### Selecting among crystals that contain tungsten by density of states near the Fermi level

Among 13 crystals that contain tungsten, one with a density of states near the Fermi level of 0.49 states/eV per atom, within 0.03 states/eV per atom, is wanted. Calculations with PBE in FLEUR MaX-R8.1 treat one candidate at a time. Before these calculations, the structures were relaxed with PBEsol. We know the mean atomic mass of all candidates beforehand. It is given in the table.

| candidate | structure | mean atomic mass (u) |
|---|---|---|
| Ti2WMoSi4 | Pmm2 | 61 |
| TaWC2 | R-3m | 97 |
| HfWO4 | P4/mmm | 71 |
| ReW | CsCl type | 185 |
| WP | WC type | 107 |
| Ta3W | P4/mmm | 182 |
| CuW | P4/nmm | 124 |
| VW | Cmmm | 117 |
| Zr2HfWSi4 | Pm | 82 |
| TaWN2 | P4/mmm | 98 |
| WMo | Cmme | 140 |
| TiAlWC | P6_3mc | 68 |
| PtWSi | half-Heusler | 136 |

Earlier work on crystals that contain tungsten shows a common tendency. Those with the higher mean atomic mass mostly also have the higher density of states near the Fermi level. The next candidate is chosen with this in mind.

A first calculation for VW gives a density of states near the Fermi level of 0.86 states/eV per atom. The next candidate, Ti2WMoSi4, has a lower mean atomic mass of 61 u, since the last result was too high. It gives 0.43 states/eV per atom. The straight line through the previous two results points to a mean atomic mass of about 69 u. The nearest candidate left is TiAlWC, whose mean atomic mass is 68 u. The result is 0.42 states/eV per atom. The result for TiAlWC moved away from the target, against the rule of thumb. The mean atomic mass is evidently not all that counts. The search continues. The next candidate, Zr2HfWSi4, has a higher mean atomic mass of 82 u, since the last result was too low. It gives 0.48 states/eV per atom. The tolerance is satisfied. The search ends with this crystal.